**A search over biaxial strain in the (0001) plane for a chosen minimum direct gap of SrCa2F6 (P-3m1)**

For SrCa2F6 (P-3m1), the question was at which biaxial strain in the (0001) plane its minimum direct gap would equal 9.62 eV, to within 0.01 eV. Runs with HSE06@PBE in GPAW were made to answer it. Prior to these calculations, PBEsol had been used to relax the crystal structures. Runs were possible at -3.6, -2.4, -1.2 and 0 % and at no intermediate or further settings.

The first value obtained, at −1.2 %, was 9.56 eV.

The value lay below the target, but one run did not indicate the direction of change. A second run at 0 % gave 9.47 eV.

A linear estimate from the last two runs put the target at about −2.0 %, so the next run was made at the nearest available setting, −2.4 %. It gave 9.62 eV.

This was within the tolerance, and the search ended there.